Crystals that contain silicon screened for a wanted minimum direct gap

Which of 14 crystals that contain silicon has a minimum direct gap of 6.12 eV, within 0.20 eV? We calculated the minimum direct gap with r2SCAN in GPAW 26.7.0, one candidate at a time. Before these calculations, the structures were relaxed with PBE.

The known mean atomic mass of every candidate is listed below.

| candidate | structure | mean atomic mass (u) |
|---|---|---|
| SiO2 | P4_12_12 | 20.03 |
| ZnSiN2 | P3m1 | 30.37 |
| SiGeO4 | P6_3 | 27.45 |
| MgSc2SiO6 | P-6m2 | 23.83 |
| MgHfZnSiO6 | R3 | 39.23 |
| ZrSi5C6 | P3m1 | 25.31 |
| TiSiO4 | Cmmm | 23.32 |
| Zn2SiO4 | I4/mmm | 31.83 |
| SiGeO4 | I4_1md | 27.45 |
| SiGe5 | Imm2 | 65.21 |
| SiO2 | Fd-3m | 20.03 |
| SiGe | Pmm2 | 50.36 |
| SnSiO4 | F-43m | 35.13 |
| Ru4SiGe3 | R3 | 81.28 |

For crystals that contain silicon, earlier results show that the minimum direct gap is mostly smaller where the mean atomic mass is higher. The search made use of this.

1. For Ru4SiGe3, the first candidate, the minimum direct gap is 0.31 eV.
2. To raise the result, we chose ZnSiN2, whose mean atomic mass is lower (30.37 u). This gives 1.05 eV.
3. The result falls short of the target. SiO2 (P4_12_12), with its lower mean atomic mass of 20.03 u, gives 6.19 eV.

Its value matches 6.12 eV within the tolerance, so this crystal is the one we looked for.